The aim is to find the strain along [0001] under uniaxial stress at which the density of GaCuO2 (R-3m) reaches 6.243 g/cm³, within 0.005 g/cm³. This is determined by calculations with PBEsol in ABINIT 10.8.3. Runs can be performed at 0, +1.2, +2.4 and +3.6 %, and at no other setting.

At +1.2 %, the first run yields 6.273 g/cm³. It is known that stretching a crystal usually lowers its density. As the value was too high, the search moved to +3.6 %, and the result was 6.207 g/cm³.

Linear estimation from the last two runs places the target near +2.3 %. The closest available setting, +2.4 %, gives 6.242 g/cm³. This meets the target within the tolerance. In total, three runs were needed.

For reference, the runs are tabulated below in the order in which they were made.

```
strain (%)  density (g/cm³)
1.2                   6.273
3.6                   6.207
2.4                   6.242
```